**Determination of the strain along [100] under uniaxial stress at which HfTi3O8 (Immm) attains a specified volume per atom**

This entry determines, by calculations with r2SCAN+D3(BJ)-ATM in the unnamed plane-wave code, the strain along [100] under uniaxial stress that brings the volume per atom of HfTi3O8 (Immm) to 10.85 Å³ within 0.01 Å³. Runs can be performed only at -0.8, 0, +0.8 and +1.6 %.

Starting at 0 %, one obtains 10.88 Å³. It is known that stretching a crystal usually gives it more volume. With the current value too high, the appropriate next setting is therefore −0.8 %, giving 10.85 Å³. This falls within the tolerance of the target, so the search ends.